**Finding a target ionisation energy among films that contain silicon**

We search 10 films that contain silicon for an ionisation energy of 4.71 eV, within 0.06 eV, running r2SCAN in the unnamed plane-wave code on a single candidate at each step.

Earlier calculations give the band gap of each candidate, as listed below.

| candidate | crystal structure | film | band gap (eV) |
|---|---|---|---|
| CdSiN2(010) | Pna2_1 | 10.0 Å | 1.790 |
| Si3Sn(11-20) | R3m | 6.1 Å, H-capped | 1.672 |
| Cd2SiO4(010) | Pbam | 9.7 Å | 1.119 |
| Si2GeC(11-20) | P3m1 | 8.7 Å | 0.154 |
| SiGe(11-20) | P-6m2 | 9.8 Å, H-capped | 1.488 |
| Si2Ge3Sn(11-20) | P3m1 | 4.1 Å, H-capped | 2.299 |
| SiC2(11-20) | P3m1 | 8.8 Å | 0.145 |
| Al4SiC2(11-20) | – | 7 Å, Si at the surface | 0.490 |
| CdAg2SiS4(100) | I-42m | 8.3 Å | 0.509 |
| ThSiO4(110) | I4_1/amd | 12.6 Å | 4.792 |

Earlier results for films that contain silicon show that those with a larger band gap mostly have a higher ionisation energy. This guides the choice of the next candidate.

A calculation on CdSiN2(010) opens the search and returns 5.74 eV. The result lies above the target. We move to a smaller band gap and take Si2GeC(11-20) (0.154 eV), which yields 4.58 eV. We next calculate Al4SiC2(11-20), whose band gap of 0.490 eV lies nearest to the estimate of about 0.337 eV from a straight line through the last two results. It gives 4.22 eV. With Al4SiC2(11-20), the result moves the wrong way despite the rule of thumb. Other factors besides the band gap matter, and the search goes on. Since the value is too low, the next choice is SiGe(11-20), with a larger band gap of 1.488 eV. The calculation returns 4.73 eV. This crystal matches the target of 4.71 eV, so no further candidate is needed.